### Searching films with (11-20) faces for a target ionisation energy

The task is to find which of 11 films with (11-20) faces has an ionisation energy of 4.1 eV, within 0.1 eV. The ionisation energy is calculated for one candidate at a time, with PBEsol in GPAW. Earlier calculations give the band gap of each candidate. The table lists them.

<table>
<tr><th>candidate</th><th>crystal structure</th><th>film</th><th>band gap (eV)</th></tr>
<tr><td>Cs2O(11-20)</td><td>R-3m</td><td>8.2 Å</td><td>0.84</td></tr>
<tr><td>GaAlAs2(11-20)</td><td>R3m</td><td>12.1 Å</td><td>0.87</td></tr>
<tr><td>BaCaS2(11-20)</td><td>R-3m</td><td>6.3 Å</td><td>1.42</td></tr>
<tr><td>AlAgTe2(11-20)</td><td>P3m1</td><td>4.4 Å</td><td>2.25</td></tr>
<tr><td>HgS(11-20)</td><td>wurtzite</td><td>4.2 Å</td><td>1.50</td></tr>
<tr><td>SiGeSn(11-20)</td><td>P3m1</td><td>8.3 Å, H-capped</td><td>0.99</td></tr>
<tr><td>MgSnPbSe3(11-20)</td><td>P3m1</td><td>8.3 Å</td><td>1.12</td></tr>
<tr><td>SrCd2SbP(11-20)</td><td>P3m1</td><td>6.8 Å</td><td>0.44</td></tr>
<tr><td>Ga3InC3(11-20)</td><td>P-6m2</td><td>3.4 Å</td><td>0.45</td></tr>
<tr><td>MgZnCd2S4(11-20)</td><td>P3m1</td><td>10.0 Å</td><td>2.06</td></tr>
<tr><td>InAlSb2(11-20)</td><td>P3m1</td><td>8.9 Å</td><td>1.00</td></tr>
</table>

The candidates are films with (11-20) faces. For such films with (11-20) faces, earlier results link a larger band gap with a higher ionisation energy in most cases. The choice relies on this link. First candidate: Ga3InC3(11-20). The calculation gives 4.7 eV. The result is above the target. So a crystal with a smaller band gap comes next: SrCd2SbP(11-20), at 0.44 eV. It yields 4.1 eV. It matches the target of 4.1 eV. The search stops after two runs.